Which of 12 crystals of space group C2/m has a Young's modulus of 232 GPa, within 10 GPa? The Young's modulus is calculated one candidate at a time with MACE-MPA-0 in MACE 0.3.16. Earlier calculations provide the volume per atom for all candidates. They are listed here.

```
candidate	volume per atom (Å³)
CdPb4Te5	33.95
AlInCu2O4	12.31
KHf2TiO6	15.31
Ni6Pt	11.72
VMoSn2S8	21.86
Ti2VCrC4	9.19
Co4CuRu	11.72
Ta2Nb3As5	18.59
Sr4RhSbO8	14.77
CaCd2C3N6	14.17
Ta5WN6	10.72
Sr2ZrSnO6	14.04
```

The choice is guided by earlier results for crystals of space group C2/m. In these, the Young's modulus is mostly lower where the volume per atom is larger.

The first candidate is VMoSn2S8. Its Young's modulus comes out at 56 GPa. The result falls short of the target. We move to Sr2ZrSnO6, with a smaller volume per atom of 14.04 Å³, and get 193 GPa. This is too low. A crystal with a smaller volume per atom is next: AlInCu2O4, with 12.31 Å³. It gives 138 GPa. The result for AlInCu2O4 moved away from the target, against the rule of thumb. The volume per atom is not all that counts. The search continues. To bring the value up, a crystal with a smaller volume per atom is chosen. This is Ta5WN6 (10.72 Å³), which gives 419 GPa. The value is above the target, so we pick a larger volume per atom. Ni6Pt has 11.72 Å³ and gives 237 GPa. That is within the tolerance, so this crystal is the one sought. The search took five runs.